### Setting biaxial strain in the (001) plane so that TiTaRu2 (P4/mmm) has the wanted strain normal to the plane

Question: at which biaxial strain in the (001) plane does the strain normal to the plane of TiTaRu2 (P4/mmm) reach -0.7 %, within 0.1 %? Answered with PBEsol calculations in VASP 6.6.1. Calculations can be done at -1, -0.5, +0.5 and +1 % only.

Run 1 at -0.5 % yields 0.6 %.

The value so far is too high. Since a crystal that is stretched in a plane usually gets thinner across it, the next setting is +0.5 %, which gives -0.7 %.

This meets the target: +0.5 %, with -0.7 %.